The question considered here is at which pressure the volume per atom of FePb2BiO6 (Fm-3m) reaches 13.221 Å³, to within 0.030 Å³. It is answered by calculations with PBEsol in VASP. Calculations can be performed only at the following settings: 0, 2.5, 5 and 7.5 GPa.

At 0 GPa, the starting point, the result is 13.466 Å³. The next run uses 5 GPa and gives 13.004 Å³. This setting was chosen because the value so far was too high, and pressure lowers the volume per atom.

On a linear estimate from the preceding two runs, the target should be met near 2.7 GPa. The next run is at 2.5 GPa, the nearest setting available, and gives 13.220 Å³. This value lies within the tolerance, so no further runs are needed.